## The minimum direct gap of crystals that contain magnesium and the search for a target value

The question is which of 13 crystals that contain magnesium reaches a minimum direct gap of 3.09 eV, to within 0.20 eV. Each candidate is calculated in turn using GLLB-SC in GPAW. The calculations used crystal structures that had been relaxed beforehand with PBE. The mean atomic mass is already known for each candidate and is listed in the table below.

```json
[
  {"candidate": "BaMg2Sb2 (P-3m1)", "mean atomic mass (u)": 85.89},
  {"candidate": "MgTiO3 (R-3)", "mean atomic mass (u)": 24.03},
  {"candidate": "BaMgTeS (R3m)", "mean atomic mass (u)": 80.32},
  {"candidate": "MgGeN2 (R-3m)", "mean atomic mass (u)": 31.24},
  {"candidate": "MgPb2SeS2 (Imm2)", "mean atomic mass (u)": 96.97},
  {"candidate": "MgCdSe2 (P6_3mc)", "mean atomic mass (u)": 73.66},
  {"candidate": "MgZnSi2N4 (P2_1)", "mean atomic mass (u)": 25.24},
  {"candidate": "Li2MgSi2O6 (R-3)", "mean atomic mass (u)": 17.30},
  {"candidate": "MgCd2Se2S (Imm2)", "mean atomic mass (u)": 73.19},
  {"candidate": "MgCd2Se3 (P6_3mc)", "mean atomic mass (u)": 81.01},
  {"candidate": "MgZn3O4 (Amm2)", "mean atomic mass (u)": 35.56},
  {"candidate": "Mg2ZnO3 (P-6m2)", "mean atomic mass (u)": 27.00},
  {"candidate": "Mg5Cd5Se8S2 (Cm)", "mean atomic mass (u)": 68.97}
]
```

Among crystals that contain magnesium, a higher mean atomic mass has mostly come with a smaller minimum direct gap in earlier results. The search used this to decide which candidate to try.

1. MgGeN2 is calculated first, with a result of 4.24 eV.
2. Because this is too high, we move to a higher mean atomic mass and calculate MgZn3O4, whose mean atomic mass is 35.56 u. This gives 3.14 eV.

This is within the tolerance, and the search ended after two runs with this crystal.